## Computational search for a given maximum zone-centre phonon frequency without LO shift in crystals that contain antimony

From a set of 12 crystals that contain antimony, a crystal with a maximum zone-centre phonon frequency without LO shift of 295.7 cm⁻¹, within 7.0 cm⁻¹, is to be found by successive GFN1-xTB calculations with tblite 0.8.0. The mean nearest-neighbour distance of each candidate, as known from earlier calculations, is listed in the following table.

| candidate | mean nearest-neighbour distance (Å) |
|---|---|
| In4SbP3 (P3m1) | 2.61 |
| Ga2In2SbAs3 (P3m1) | 2.56 |
| Al3GaSbAs3 (R3m) | 2.44 |
| Ga8SbP7 (Cm) | 2.45 |
| Al2Ga6SbAs7 (P3m1) | 2.48 |
| Ga4SbAs2P3 (Cm) | 2.45 |
| B4SbAsP2 (Pmm2) | 2.03 |
| Al8SbP7 (Cm) | 2.39 |
| In8SbP7 (Cm) | 2.59 |
| Ga5InSbAs5 (P3m1) | 2.50 |
| Ga5SbAs3P (Cm) | 2.49 |
| Al2Ga4SbAs5 (Pm) | 2.46 |

The choice of candidates is guided by earlier results for crystals that contain antimony, in which those with a larger mean nearest-neighbour distance mostly show a lower maximum zone-centre phonon frequency without LO shift. Ga2In2SbAs3 is calculated first and gives 249.0 cm⁻¹. The value falls short of the target, so a candidate with a smaller mean nearest-neighbour distance is chosen. For Ga5InSbAs5 (2.50 Å), 256.2 cm⁻¹ is obtained. A smaller mean nearest-neighbour distance is sought next because the value is too low, and Ga8SbP7, with a mean nearest-neighbour distance of 2.45 Å, gives 338.3 cm⁻¹. Taking a straight line through the preceding two results, a mean nearest-neighbour distance near 2.48 Å is predicted. Among the remaining crystals, Al2Ga6SbAs7 (2.48 Å) is nearest and yields 336.4 cm⁻¹. As the result is too high, Ga5SbAs3P is calculated next, its mean nearest-neighbour distance of 2.49 Å being larger. It yields 299.0 cm⁻¹. Ga5SbAs3P gives 299.0 cm⁻¹ and thus meets the target, so no further candidates are calculated after five runs.